**Selecting a crystal from crystals of three elements by its longitudinal speed of sound**

Using PBE in the unnamed plane-wave code, I calculate the longitudinal speed of sound of 11 crystals of three elements one at a time until one reaches 5.5 km/s within 0.1 km/s.

The mean nearest-neighbour distance of each candidate is known from earlier calculations and is listed below.

| candidate | mean nearest-neighbour distance (Å) |
|---|---|
| Ga3As2P (P3m1) | 2.4336 |
| Al3CuPt (P3m1) | 2.4926 |
| Y4Bi3Sb (Pm-3m) | 3.1498 |
| HfVSi2 (Pmmm) | 2.6318 |
| Ge4TeSe3 (R3m) | 2.6854 |
| ZnCdAs4 (F222) | 2.5303 |
| Al2AsP (R3m) | 2.4099 |
| NbPO5 (P4/nmm) | 1.6034 |
| BaNbO3 (cubic perovskite) | 2.2312 |
| GaAlN2 (P-4m2) | 1.9231 |
| WPbO4 (I4_1/amd) | 1.9266 |

For crystals of three elements, earlier results link a larger mean nearest-neighbour distance to a lower value of longitudinal speed of sound in most cases. I pick candidates with this in mind. The first candidate is ZnCdAs4, with a longitudinal speed of sound of 3.6 km/s. That is too low, so I take a crystal with a smaller mean nearest-neighbour distance next: GaAlN2, whose mean nearest-neighbour distance is 1.9231 Å. It gives 8.4 km/s. From the last two results, a linear estimate puts the target at a mean nearest-neighbour distance of about 2.2900 Å. Among the remaining crystals, BaNbO3 is closest with 2.2312 Å. It gives 6.6 km/s. A straight line through the last two results puts the target at a mean nearest-neighbour distance of about 2.4195 Å. Of the candidates left, Al2AsP comes nearest, with 2.4099 Å, and it gives 6.6 km/s. That is too high, so I take a crystal with a larger mean nearest-neighbour distance next: Al3CuPt, whose mean nearest-neighbour distance is 2.4926 Å. It gives 5.5 km/s. With this crystal the search is complete after five runs.